## Screening of crystals that contain aluminium by minimum direct gap

The search covers 16 crystals that contain aluminium and seeks a minimum direct gap of 1.17 eV, within 0.10 eV. The minimum direct gap of each candidate is calculated separately with PBE in VASP 6.6.1. Before these calculations, all structures were relaxed with PBEsol.

The mean atomic mass of each candidate is already known and is listed below.

| candidate | mean atomic mass (u) |
|---|---|
| Al2GaInN4 (Cm) | 37 |
| Al2GaIn2P5 (R3m) | 51 |
| AlCuC2O6 (R-3) | 21 |
| YAlO3 (R-3c) | 33 |
| Al2Ga3Sb3As2 (Imm2) | 78 |
| LaAlO3 (R-3c) | 43 |
| AlGa3P4 (Cm) | 45 |
| AlN (zinc blende) | 20 |
| AlInCu2O4 (C2/m) | 42 |
| AlGa5N6 (R3) | 38 |
| Sc4AlN5 (C2/m) | 28 |
| ScAlN2 (P3m1) | 25 |
| AlInP2 (P3m1) | 51 |
| TaNbAl2O8 (Cm) | 38 |
| Y6ScAlN8 (C2/m) | 45 |
| SrHfAl2O6 (R32) | 42 |

Among crystals that contain aluminium, a higher mean atomic mass mostly goes with a smaller value of minimum direct gap, according to earlier results. The search makes use of this. Starting with AlCuC2O6, the minimum direct gap is found to be 1.39 eV. Too high a value calls for a higher mean atomic mass, so ScAlN2 (25 u) follows. It gives 3.32 eV. Against the rule of thumb, the result for ScAlN2 lies further from the target. The mean atomic mass alone does not determine the outcome, so the search proceeds. Because the result is too high, AlGa3P4 is calculated next. Its mean atomic mass of 45 u is higher, and it yields 1.49 eV. The result lies above the target. The search therefore moves to Al2GaIn2P5, whose mean atomic mass is higher at 51 u, and obtains 1.13 eV. The crystal therefore meets the requirement, and no further candidate is examined.